Dependence of the minimum direct gap of MgSn3O4 (Cm) on strain along [001] under uniaxial stress

This section locates, by PBE0@PBE calculations in GPAW 26.7.0, the strain along [001] under uniaxial stress for which the minimum direct gap of MgSn3O4 (Cm) equals 2.62 eV within 0.01 eV. The geometries entering these calculations had been relaxed with PBE+D3(BJ). Calculations are available only at -1.2, 0, +1.2 and +2.4 %.

At +2.4 %, the first calculation yields 2.75 eV.

At the extreme setting the first result was too high, which leaves settings on one side only. The next run, at 0 %, gave 2.67 eV.

A straight line through the two most recent points meets the target near -1.5 %. The run at -1.2 %, the nearest possible setting, yields 2.63 eV.

With this, the search for 2.62 eV is complete after three runs.